The task is to find, among 11 crystals of space group P-3m1, one whose shear modulus is 105 GPa, within 4 GPa. Candidates are calculated one after another with PET-OMat-S in UPET 0.3.1.

From earlier calculations, the mean nearest-neighbour distance of each candidate is already known:

| candidate | mean nearest-neighbour distance (Å) |
|---|---|
| ZnFe2HgSb4 | 2.6347 |
| Ti4NbCrN6 | 2.1166 |
| LaCd2Ge2 | 2.8297 |
| SrAg2S2 | 2.7338 |
| ZrPdTe4 | 2.8145 |
| YCd2Si2 | 2.7276 |
| BaZrP2O8 | 1.7073 |
| MgVAsP | 2.5263 |
| CoRh | 2.5135 |
| MnMoP2 | 2.3555 |
| TiNbCrN3 | 2.1059 |

Earlier results for crystals of space group P-3m1 point to a trend. A larger mean nearest-neighbour distance mostly comes with a lower shear modulus, so we pick candidates accordingly.

The first candidate is YCd2Si2, with a shear modulus of 30 GPa.

The result is below the target, which points to a crystal with a smaller mean nearest-neighbour distance. For Ti4NbCrN6, with a mean nearest-neighbour distance of 2.1166 Å, the value obtained is 135 GPa.

A linear estimate based on the last two results gives a mean nearest-neighbour distance of about 2.2912 Å. The closest remaining candidate, MnMoP2 with 2.3555 Å, gives 105 GPa.

The value is within the tolerance, so the search ends with this crystal after three runs.